# Looking among crystals that contain bismuth for a given maximum zone-centre phonon frequency without LO shift

We want to find, among 9 crystals that contain bismuth, a crystal whose maximum zone-centre phonon frequency without LO shift is 662.26 cm⁻¹, allowing 10.00 cm⁻¹. The maximum zone-centre phonon frequency without LO shift is calculated for one candidate after another with LDA in the unnamed plane-wave code. From earlier calculations we already know the bulk modulus of every candidate. They are collected here.

```
candidate           bulk modulus (GPa)
CaBiAsO6 (P312)                 113.36
BiPS4 (I-4)                      37.21
ScAl2BiO6 (P4/mmm)              222.65
BaBiAsO6 (P312)                 100.52
BaBiClO2 (Cmcm)                  50.16
SrBiClO2 (Cmcm)                  53.16
Sr2TiBiO6 (P4/mmm)              160.79
LiBiSO (P4/nmm)                  79.40
LuAl2BiO6 (P4/mmm)              225.29
```

Among crystals that contain bismuth, a higher bulk modulus has mostly gone with a higher maximum zone-centre phonon frequency without LO shift in earlier results. We use this to decide which candidate to try. We start with LiBiSO, which gives 503.89 cm⁻¹. Since the value is too low, we pick a candidate with a higher bulk modulus. That is Sr2TiBiO6, at 160.79 GPa, which yields 777.05 cm⁻¹. If we draw a straight line through the last two results, the target falls at a bulk modulus of roughly 126.59 GPa. The closest candidate left is CaBiAsO6, at 113.36 GPa, which yields 657.76 cm⁻¹. That matches the target of 662.26 cm⁻¹, so this crystal is the one sought.